Suppose we want the minimum direct gap of K2LuAgCl6 (Fm-3m) to be 4.005 eV, within 0.010 eV. At which pressure does this happen? We find out through calculations with PBE, run in VASP 6.6.1. Only 0, 1, 2 and 4 GPa are available as settings for the runs, and any answer must be chosen from among them.

The first run is made at 0 GPa and gives a value of 3.864 eV. Since the first run sat at the edge of the available settings and its value was too low, all remaining candidates lie on one side. Of these, 1 GPa comes next, and it gives 3.936 eV. A straight line through the last two runs reaches the target at about 2.0 GPa. The nearest setting available is 2 GPa, and it gives 4.001 eV. This is close enough to 4.005 eV to count as a match, so no further runs are needed. In total we made three runs.